My target is a film height of 3.14 Å for AlAuSe2 (single layer), with a tolerance of 0.01 Å. I vary the biaxial strain in its plane and calculate each setting with PBE in GPAW. Runs are possible only at 0, +0.75, +1.5 and +3 %, so the answer has to come from these settings.

My first calculation was at 0 %. The result is 3.27 Å. Since the first value, taken at one end of the available settings, was too high, the remaining candidates all lie on a single side. Next comes +1.5 %, and it gives 3.20 Å. A straight line through the last two runs reaches the target at about +2.79 %. The nearest available setting is +3 %, which gives 3.14 Å. Since this is within the tolerance, no further runs were needed.